This section searches 14 crystals of space group I4_1/a for a minimum direct gap of 3.2 eV, with a tolerance of 0.1 eV. Each candidate is calculated in turn with PBEsol using VASP.

Earlier calculations give the volume per atom of each candidate, listed in the following table.

| candidate | volume per atom (Å³) |
|---|---|
| LaNbSe4 | 27.51 |
| NaAlH4 | 10.91 |
| WPbO4 | 14.82 |
| ZrTiO4 | 10.63 |
| Li4AsH | 14.80 |
| LiIO4 | 12.02 |
| LuVO4 | 11.24 |
| CeGeO4 | 11.93 |
| ZrHfSe4 | 23.26 |
| NaIO4 | 13.93 |
| KIO4 | 17.11 |
| LaNbS4 | 23.99 |
| TlTcO4 | 17.45 |
| ScAsO4 | 10.30 |

Among crystals of space group I4_1/a, a larger volume per atom mostly goes with a smaller value of minimum direct gap, according to earlier results. The search makes use of this.

First, TlTcO4 is calculated, giving a minimum direct gap of 2.3 eV.

To raise the value, the next candidate is NaIO4, with a smaller volume per atom of 13.93 Å³. Its result is 1.8 eV.

The value for NaIO4 departs from the expected trend and moves away from the target. This shows that the volume per atom is not the sole influence. The search continues. Because the result is too low, ScAsO4 is calculated next. Its volume per atom of 10.30 Å³ is smaller, and it yields 3.6 eV.

A straight line through the previous two results reaches the target at a volume per atom of about 11.11 Å³. Calculating LuVO4, the closest remaining candidate at 11.24 Å³, gives 2.5 eV.

This result is too low, so the next candidate has a smaller volume per atom: ZrTiO4, with 10.63 Å³. It gives 3.3 eV.

This crystal matches the target 3.2 eV, so the search stops here after five runs.